Calculations with PBEsol in Quantum ESPRESSO are made, one candidate after another, to find which of 11 crystals that contain oxygen reaches a band gap of 3.4 eV within 0.1 eV.

Previous calculations have established the formation energy of all candidates. The values are collected in the table that follows.

| candidate | structure | formation energy (eV/atom) |
|---|---|---|
| HfPbO3 | cubic perovskite | -2.603 |
| Sr2HfPbO6 | I4/m | -2.597 |
| La3In4BiO12 | Pm | -2.276 |
| Sc3GaO6 | R3 | -3.172 |
| ZrSnO3 | cubic perovskite | -2.394 |
| ZrGeO4 | P4/nbm | -2.634 |
| RhWS2O2 | Cmmm | -0.878 |
| Zr2HfGeO8 | P-4m2 | -2.959 |
| Ca4As2O | I4/mmm | -1.767 |
| Sr2ZrSnO6 | Amm2 | -2.826 |
| GaCuSiO4 | C2/m | -1.733 |

The choice follows a trend seen in earlier results for crystals that contain oxygen, in which a higher formation energy mostly goes with a smaller band gap.

For Ca4As2O, the first candidate, the calculation yields 1.1 eV. Since the value is too low, Zr2HfGeO8 is calculated next, its formation energy (-2.959 eV/atom) being lower. The result is 1.1 eV. A lower formation energy is called for, as the last value was too low. For Sc3GaO6, with a formation energy of -3.172 eV/atom, the calculation gives 4.3 eV. The search is concluded with a negative result. According to the results so far and the rule applied, the formation energy of the sought crystal ought to lie in the interval from -3.172 eV/atom to -2.959 eV/atom. Every untried candidate lies outside it. The closest value recorded is 4.3 eV, for Sc3GaO6.